Searching over pressure for a target band gap in ZnS (zinc blende)

I looked for the pressure at which ZnS (zinc blende) has a band gap of 2.19 eV, allowing 0.02 eV either way, and used PBE in VASP for every run. The available settings are 0, 1.5, 3 and 6 GPa. No runs are possible between or beyond these values.

At 0 GPa, the first run gave 2.02 eV. My first run used a setting at one end of the available range, and its value was already too low. That left only the settings on one side, so I ran 1.5 GPa next, which gave 2.10 eV. A linear estimate from the last two runs points to about 3.2 GPa. I used 3 GPa, the closest available setting, and it gave 2.19 eV. Since this lies within the tolerance, no further runs were needed. The search took three runs in total.